The question addressed here is what share of Sb replaced by P gives GaInSb2 (P3m1) a density of 5.50 g/cm³, to within 0.03 g/cm³. Each step is a calculation with PET-OMat-S+D3(BJ), carried out in UPET. The available settings are limited to 0, 16.7, 50, 83.3 and 100 %.

The search begins at 83.3 %, which yields 4.77 g/cm³.

Being too low, the first result leaves the direction open. A second run at 50 % returns 5.20 g/cm³.

A straight line through the last two runs reaches the target at about 27 %. The nearest available setting is 16.7 %, which gives 5.48 g/cm³.

This is within the tolerance of the target, so the search ends here.

The table below lists every run described above, in the order in which they were carried out.

\begin{tabular}{lr}
\hline
share replaced (\%) & density (g/cm³) \\
\hline
83.3 & 4.77 \\
50 & 5.20 \\
16.7 & 5.48 \\
\hline
\end{tabular}